The task is to find the pressure that brings the lattice parameter a of Sr3HfTi2O9 (P4/mmm) to 3.996 Å. A deviation of up to 0.004 Å is accepted. We use MACE-MPA-0 in MACE. We can compute results at 0, 2.5, 5 and 7.5 GPa, and at no other setting.

The first run, at 0 GPa, gives 4.026 Å.

The current result is too high. Because pressure usually shortens the lattice parameters, the search turned to 5 GPa, which gave 3.988 Å.

The target falls between the values at 0 GPa and 5 GPa. A run at 2.5 GPa, in between, gives 4.006 Å.

The search stops here with no match. The results for 2.5 GPa and 5 GPa enclose the target of 3.996 Å, but neither is close enough. Of the two, 5 GPa is closer, with 3.988 Å. A linear estimate puts the target at about 3.9 GPa.

Each run is listed in the table below, in sequence.

| pressure (GPa) | a (Å) |
|---|---|
| 0 | 4.026 |
| 5 | 3.988 |
| 2.5 | 4.006 |